# Locating the target band gap in a screen of crystals that contain indium

The task is to find, among 15 crystals that contain indium, one with a band gap of 2.1 eV within 0.1 eV. The band gap is calculated with HSE06 in VASP 6.6.1, candidate by candidate. Structures come from an earlier relaxation with PBE.

The mean atomic mass is available for all candidates:

| candidate | structure | mean atomic mass (u) |
|---|---|---|
| InBBiP | Pmm2 | 91.4 |
| InCuO2 | P6_3/mmc | 52.6 |
| Ga3InO6 | R3 | 42.0 |
| GaInO3 | Pnma | 46.5 |
| ScInN2 | R3m | 46.9 |
| YScInN3 | I4mm | 48.5 |
| BeInP | P4/nmm | 51.6 |
| In6SbAs2P3 | P31m | 87.8 |
| Sc2AlInO6 | Cm | 32.8 |
| ScAlIn2N4 | Cm | 44.7 |
| ScGaInN3 | P-3m1 | 45.3 |
| InCuSe2 | P-4m2 | 84.1 |
| ZnAlInS4 | R3m | 47.9 |
| GaIn2BN4 | Pm | 45.8 |
| YScIn2N4 | C2/m | 52.4 |

Earlier results for crystals that contain indium show that those with a higher mean atomic mass mostly have a smaller band gap. This guides the choice. Starting with ScInN2, we obtain a band gap of 1.8 eV. The value falls short, so we choose a lower mean atomic mass. Ga3InO6, with 42.0 u, gives 3.6 eV. The last two results, joined by a straight line, point to a mean atomic mass near 46.1 u. Among those left, GaIn2BN4 at 45.8 u is closest, and it gives 1.4 eV. A straight line through the last two results puts the target at a mean atomic mass of about 44.6 u. Of the remaining candidates, ScAlIn2N4 comes nearest (44.7 u) and gives 2.2 eV. With the target, 2.1 eV, met, this is the crystal sought. The search ends after four runs.